## Selecting among crystals of space group I4_1/amd by formation energy

This memo describes a search among 13 crystals of space group I4_1/amd for a crystal whose formation energy is -2.29 eV/atom, within 0.10 eV/atom. Each candidate is calculated in turn with PBEsol in VASP 6.6.1.

Below is a table of the candidates and their known mean atomic mass.

| candidate | mean atomic mass (u) |
|---|---|
| AgAu2Sn2 | 148 |
| YGaN2 | 47 |
| V2N | 39 |
| TiRu2 | 83 |
| GeO2 | 35 |
| Al2Cu | 39 |
| YAsO4 | 38 |
| TaVC2 | 64 |
| YPO4 | 31 |
| TaNbN2 | 75 |
| HfGeO4 | 53 |
| IrO2 | 75 |
| Li4PbN2 | 38 |

In earlier results for crystals of space group I4_1/amd, the mean atomic mass and the formation energy mostly rise together, so that a higher mean atomic mass tends to mean a higher formation energy. The candidates are picked with this in mind.

The search begins with V2N. Its formation energy is -1.02 eV/atom.

Since the value is too high, the next choice is YPO4, with a lower mean atomic mass of 31 u. The result is -3.16 eV/atom.

From the last two results, a straight line reaches the target at a mean atomic mass of roughly 34 u. The remaining candidate closest to this is GeO2, at 35 u, and it gives -1.72 eV/atom.

The search stops here. Based on the results collected and the rule used for the search, the crystal we are looking for should have a mean atomic mass between 31 u and 35 u, but no candidate that has not yet been tried lies in that interval. The nearest value found was -1.72 eV/atom, for GeO2.